This entry seeks the thickness of a film with (110) faces at which AlPd (CsCl type) has a density of states near the Fermi level of 0.342 states/eV per atom. A deviation of 0.005 states/eV per atom is accepted. The runs use PW91 in FLEUR MaX-R8.1. The crystal structures had been relaxed beforehand with PBEsol. The permitted settings are 4.3, 6.5, 8.6 and 10.8 Å. Runs at other settings are not possible.

The first run, at 8.6 Å, gives 0.385 states/eV per atom. This is too high. One run does not show which way to go. A second run at 10.8 Å gives 0.341 states/eV per atom. This lies within the tolerance, and the search ends.